Candidates are drawn from 11 crystals that contain aluminium, and for each in turn the density is calculated with PBE+D3(BJ) in CP2K 2026.2. The aim is a value of 5.28 g/cm³, within 0.10 g/cm³.

Each candidate's mean atomic mass, known beforehand, is given in the table below.

<table>
<tr><th>candidate</th><th>structure</th><th>mean atomic mass (u)</th></tr>
<tr><td>SrAl2B2O7</td><td>R32</td><td>22.9</td></tr>
<tr><td>NaAlSi</td><td>P4/nmm</td><td>26.0</td></tr>
<tr><td>AlInAs2</td><td>P-4m2</td><td>72.9</td></tr>
<tr><td>LaAlTe3</td><td>P3m1</td><td>109.7</td></tr>
<tr><td>Al2GaInN4</td><td>I-42m</td><td>36.8</td></tr>
<tr><td>AlGaIn2O6</td><td>Cm</td><td>42.2</td></tr>
<tr><td>Al3AsP2</td><td>P3m1</td><td>36.3</td></tr>
<tr><td>AlGa2As3</td><td>C222_1</td><td>65.2</td></tr>
<tr><td>AlGaIn2Sb4</td><td>R3m</td><td>101.7</td></tr>
<tr><td>Al3In</td><td>I4/mmm</td><td>48.9</td></tr>
<tr><td>GaAlN2</td><td>P3m1</td><td>31.2</td></tr>
</table>

Earlier results for crystals that contain aluminium show that those with a higher mean atomic mass mostly have a higher density. This guides the choice of candidate. The search begins with SrAl2B2O7, which gives 2.69 g/cm³. The result falls short of the target. The next candidate is therefore AlInAs2, whose mean atomic mass is higher at 72.9 u, and it yields 4.73 g/cm³. With the result below the target, AlGaIn2Sb4 follows, having a mean atomic mass of 101.7 u, which is higher. Its result is 5.22 g/cm³. This crystal meets the target within the tolerance and is the one sought, found after three runs.